At what biaxial strain in the (001) plane does the volume per atom of HfTiCN (P4/mmm) come to 10.706 Å³, within a tolerance of 0.040 Å³? This is settled by calculations at the PET-MAD-S 1.6 level in UPET. Calculations are, however, available only at -2, -1, 0, +1 and +2 %, so the answer must be drawn from these settings alone.

At -1 %, the calculation yields 10.817 Å³. It is known that stretching a crystal usually gives it more volume. As the result obtained so far is too high, the search moves accordingly to -2 %, where the value is 10.634 Å³. The search ends without success. Settings -2 % and -1 % are adjacent and bracket the target of 10.706 Å³, yet both results fall outside the tolerance. Of these, -2 % comes closest, giving 10.634 Å³, and a straight line between the two results would meet the target at roughly -1.6 %.